The question was at which biaxial strain in the (10-10) plane MnGaRu2 (Heusler) would have a strain normal to the plane of 1.1 %, to within 0.1 %. Calculations with PET-OMat-S in UPET 0.3.1 were used to answer it. Because runs were possible at -1.5, -0.75, +0.75 and +1.5 % only, the search was restricted to this set of settings.

The search began at +1.5 %, with a result of −1.0 %. At this point the value was too low. From physics, a crystal that is stretched in a plane usually gets thinner across it. Following this, +0.75 % was run next and gave −0.5 %. From a straight line through the two most recent runs, the target lay at about −1.65 %. The next run was made at −1.5 %, the nearest available setting, and gave 1.1 %. This met the target of 1.1 % within the tolerance, so the search was complete.